Among 10 crystals of space group Cm, we seek one with an effective electron mass of 0.56 mₑ, allowing a deviation of 0.01 mₑ. Each candidate is calculated separately with r2SCAN, using VASP 6.6.1. Structural relaxation was done in a separate, earlier step with LDA, and the values here were computed on the resulting structures.

Values of the band gap for all candidates, taken from earlier calculations, appear in the following table.

```
candidate    band gap (eV)
Ge4SN4O                3.2
In2Cd3SiO8             0.6
GaIn2P3                1.3
In2Cd3GeO8             0.8
Ga2Cd3GeO8             1.0
Mg2TiSn3O10            3.4
Sc2Cd3SiO8             1.6
YSc3InN5               1.1
Al2Cd3SiO8             1.5
Ga2Cd3SiO8             1.3
```

The choice of candidates followed a trend seen in earlier results for crystals of space group Cm, where a larger band gap mostly comes with a larger effective electron mass.

1. Calculating GaIn2P3 first yields an effective electron mass of 0.11 mₑ.
2. The result is too low. A crystal with a larger band gap is chosen next, namely Mg2TiSn3O10, with 3.4 eV, and the calculation gives 0.56 mₑ.

With this the search ended, since this crystal meets the target of 0.56 mₑ, after two runs in total.